This search covers 12 crystals that contain manganese. The aim is a maximum atomic spin moment of 3.70 μB, with a tolerance of 0.09 μB, and the maximum atomic spin moment is computed with RPBE in GPAW 26.7.0 for one candidate at a time. The crystal structures were relaxed beforehand with PBEsol, a different method from the one used for these values. Below are the values of density of states near the Fermi level for all candidates, as obtained in earlier calculations.

| candidate | structure | DOS within 0.2 eV of the Fermi level (states/eV per atom) |
|---|---|---|
| BaMnAu2 | P4/mmm | 0.7 |
| BaYMn2O5 | P4/mmm | 0.3 |
| MnCoS | half-Heusler | 0.7 |
| Mn3SnC | Pm-3m | 0.7 |
| Cs2MnAgF6 | Fm-3m | 0.2 |
| MnRu2Si | Heusler | 0.6 |
| Mn2Co3Pd | P3m1 | 1.2 |
| MnCoB2 | Pmn2_1 | 0.5 |
| Mn3In2Ru3C2 | P4mm | 0.6 |
| Ti2MnFeO6 | R3 | 0.4 |
| MnCu2SnS4 | I-42m | 0.1 |
| Sr2TiMnTe6 | P-3m1 | 0.6 |

For crystals that contain manganese, previous results suggest that the density of states near the Fermi level and the maximum atomic spin moment tend to move in opposite directions: a higher density of states near the Fermi level mostly means a smaller maximum atomic spin moment. The search makes use of this.

For the first candidate, Mn3In2Ru3C2, the result is 2.64 μB. The result is below the target, which points to a crystal with a lower density of states near the Fermi level. Next is BaYMn2O5 (0.3 states/eV per atom), giving 3.53 μB. The last two results define a straight line that reaches the target at a density of states near the Fermi level of about 0.2 states/eV per atom. Among those left, Cs2MnAgF6 is closest (0.2 states/eV per atom), and its result is 3.69 μB. That matches the target of 3.70 μB within the tolerance, and the search ends after three runs.